The question is which of 12 films that contain scandium reaches a density of states near the Fermi level of 0.37 states/eV per atom, within 0.03 states/eV per atom. Candidates are calculated one after another using PBEsol in GPAW 26.7.0.

Mean nearest-neighbour distance of each candidate, from earlier calculations:

```
candidate,crystal structure,film,mean nearest-neighbour distance (Å)
ScB12(001),Fm-3m,7.4 Å,1.731
ScVSiGe(010),Pmc2_1,15.2 Å,2.514
LiSc2Pt(110),Heusler,4.6 Å,2.681
ScCoSn(110),Fmmm,9.1 Å,2.518
Li2ScAg2(110),C2/m,10.4 Å,2.677
Y2Sc3B5C5(11-20),–,"7 Å, Y at the surface",1.887
Ca2MgScSi2(11-20),–,"9 Å, Sc at the surface",2.779
ScGa4Mo2(101),I4/mmm,12.3 Å,2.599
ScAg(110),CsCl type,14.4 Å,2.852
La2Sc3S5(110),–,"9 Å, La at the surface",2.571
ScTiIr6(111),–,"9 Å, Ti at the surface",2.640
ScRu(110),CsCl type,13.4 Å,2.711
```

Earlier results for films that contain scandium show that those with a larger mean nearest-neighbour distance mostly have a higher density of states near the Fermi level. This guides the choice.

1. The first candidate is Li2ScAg2(110). Its density of states near the Fermi level comes out as 0.56 states/eV per atom.
2. Since the value is too high, ScVSiGe(010) is tried next for its smaller mean nearest-neighbour distance of 2.514 Å. It gives 0.82 states/eV per atom.
3. ScVSiGe(010) breaks the rule of thumb: its result lies further from the target. The mean nearest-neighbour distance does not settle everything, and the search continues. Since the value is too high, Y2Sc3B5C5(11-20) is tried next for its smaller mean nearest-neighbour distance of 1.887 Å. It gives 0.37 states/eV per atom.

That matches the target of 0.37 states/eV per atom within the tolerance. Search done after three runs.